Which of 15 crystals of space group I-4m2 that contain phosphorus has an elastic constant C33 of 114.1 GPa, within 2.0 GPa? The elastic constant C33 is calculated with PET-MAD-S 1.6 in UPET for one candidate at a time. The table below lists the formation energy of every candidate, taken from earlier calculations.

```
candidate   formation energy (eV/atom)
In5As4P                        -0.3760
Al3Ga2As4P                     -0.5652
AlB2PN2                        -0.7088
Al5As4P                        -0.6351
Ga2InP3                        -0.4500
Al2GaAs2P                      -0.5906
GaIn2As2P                      -0.3859
Al2InAs2P                      -0.5477
Al2GaP3                        -0.6647
Ga5As4P                        -0.4541
AlIn4As3P2                     -0.4176
Ga2InAsP2                      -0.4274
In5SbAs2P2                     -0.3252
AlGa2SbP2                      -0.4372
AlGa2As2P                      -0.5175
```

For crystals of space group I-4m2 that contain phosphorus, earlier results indicate that the formation energy and the elastic constant C33 mostly move in opposite directions: a higher formation energy tends to accompany a smaller value of elastic constant C33. The choice of candidates follows this. First, In5SbAs2P2 is calculated, giving an elastic constant C33 of 77.6 GPa. This result is too low, so the next candidate has a lower formation energy: In5As4P, with -0.3760 eV/atom. It gives 78.1 GPa. Because the result is too low, Ga2InAsP2 is calculated next. Its formation energy of -0.4274 eV/atom is lower, and it yields 103.7 GPa. The last two results, joined by a straight line, point to a formation energy of about -0.4483 eV/atom. Ga2InP3, with -0.4500 eV/atom, is the closest remaining candidate and gives 115.3 GPa. This crystal matches the target 114.1 GPa, so the search stops here after four runs.